Among 13 crystals that contain copper, one is sought whose maximum zone-centre phonon frequency without LO shift lies within 20.0 cm⁻¹ of 689.8 cm⁻¹. The maximum zone-centre phonon frequency without LO shift is obtained candidate by candidate from SevenNet-l3i5 calculations in SevenNet.

Each candidate's mean atomic mass, known beforehand, is given in the table below.

| candidate | structure | mean atomic mass (u) |
|---|---|---|
| AlCuPtRu2 | I4mm | 98 |
| ScVCu2 | P4/mmm | 56 |
| ZnCu2SiS4 | Pmn2_1 | 44 |
| AlCuF4 | P-43m | 28 |
| Rb2ZnCuCl6 | P-3m1 | 51 |
| Cd3CuSn2O8 | Pm | 55 |
| ZnCuAs | half-Heusler | 68 |
| Cu3N | ReO3 type | 51 |
| AlNi2Cu | P4/mmm | 52 |
| Cu2HgSnSe4 | I-4 | 95 |
| Al4CuRu | R-3m | 45 |
| Ti2CuPt | P4/mmm | 89 |
| HfGa2Cu2SnO8 | Imm2 | 49 |

For crystals that contain copper, earlier calculations indicate that the maximum zone-centre phonon frequency without LO shift is mostly lower where the mean atomic mass is higher. The selection of candidates follows this trend.

Rb2ZnCuCl6 is taken first. Its maximum zone-centre phonon frequency without LO shift is 234.0 cm⁻¹. With the result below the target, AlCuF4 follows, having a mean atomic mass of 28 u, which is lower. Its result is 697.3 cm⁻¹. That result is within the tolerance, and this crystal is therefore the one sought.